# Share of Te replaced by Se required for a given lattice parameter a of Cd4HgTe5 (Imm2)

At which share of Te replaced by Se does the lattice parameter a of Cd4HgTe5 (Imm2) equal 4.419 Å, within 0.010 Å? r2SCAN calculations in VASP are used to answer this. Runs are available at 0, 40, 60, 80 and 100 % and at no intermediate or further settings.

At 100 %, the first calculation gives 4.352 Å. The first run used a setting at one end of the available range, and the result was too low. Only settings on one side are therefore left, and 60 % was run next. It gave 4.475 Å.

A linear estimate from the last two results gives about 78 %. The closest setting that can be used is 80 %, and it gives 4.415 Å. This is sufficiently close to the target of 4.419 Å, so the search ends after three runs.